Target: a shear modulus of 61 GPa, with a tolerance of 1 GPa. Candidates: 10 crystals that contain cobalt. Each is calculated in turn with EAM in LAMMPS. The candidates and their volume per atom, as found in earlier calculations, are these:

```
candidate    structure  volume per atom (Å³)
Co2NiPt         P4/mmm                11.718
FeCoNiPd          P2/m                12.250
Co4Ni5Cu3         Pmm2                11.193
CoNi4Pd2Pt        P4mm                12.325
Co2NiCu           Imm2                11.266
Fe3Co3Ni2Pd       P31m                11.695
Fe4Co3Ni         Im-3m                11.409
Co3Ni3Cu2        P-4m2                11.204
Co2NiCu            R3m                11.239
AlCoNiPt          Pmm2                13.075
```

For crystals that contain cobalt, earlier results show that the shear modulus is mostly lower where the volume per atom is larger. We let this guide the search. The first candidate is AlCoNiPt, with a shear modulus of 47 GPa. The result is below the target, which points to a crystal with a smaller volume per atom. For FeCoNiPd, with a volume per atom of 12.250 Å³, the value obtained is 52 GPa. Because the result is too low, Fe3Co3Ni2Pd is calculated next. Its volume per atom of 11.695 Å³ is smaller, and it yields 49 GPa. The result for Fe3Co3Ni2Pd moved away from the target, against the rule of thumb, so the volume per atom is not all that counts. The search goes on. Because the result is too low, Co4Ni5Cu3 is calculated next. Its volume per atom of 11.193 Å³ is smaller, and it yields 73 GPa. Following a straight line through the last two points, we look for a volume per atom near 11.444 Å³. That leads to Fe4Co3Ni (11.409 Å³), with a result of 61 GPa. The result is close enough to 61 GPa, so we have found the crystal we were after.